**Pressure required for a target density in SnGeSiC (Pmm2)**

For SnGeSiC (Pmm2), the pressure giving a density of 5.97 g/cm³, within 0.03 g/cm³, was sought. The runs used r2SCAN in GPAW. Runs were available for 0, 4, 8, 12 and 16 GPa, and only for these.

At 0 GPa, the starting point, the result was 5.35 g/cm³. The result up to this point was too low, and pressure raises the density. The search accordingly moved to 8 GPa, where the value was 5.73 g/cm³. The straight line through the last two points crossed the target at about 13.1 GPa. At 12 GPa, the nearest setting, the result was 5.90 g/cm³. The step had been in the right direction but too short. The next run, at 16 GPa, went further and gave 6.05 g/cm³. The search ended without a setting within the tolerance. Settings 12 GPa and 16 GPa, which were neighbours, gave results on either side of 5.97 g/cm³. 12 GPa came closest with 5.90 g/cm³. Linear interpolation between them placed the target at about 13.9 GPa.